**Reaching a set volume per atom in NiPd2PtSi4 (Pm) by adjusting the biaxial strain in the (001) plane**

For NiPd2PtSi4 (Pm), the biaxial strain in the (001) plane is varied until the volume per atom reaches 14.69 Å³ within 0.03 Å³. Each run is a PBE calculation in CP2K. The data set covers -2, -1, 0, +1 and +2 % and no intermediate settings.

The first run, at 0 %, gives 14.53 Å³. So far the result is too low, and stretching a crystal usually gives it more volume. This points to +1 % as the next setting. It gives 14.67 Å³. Since this lies within the tolerance of the target, no further runs are needed.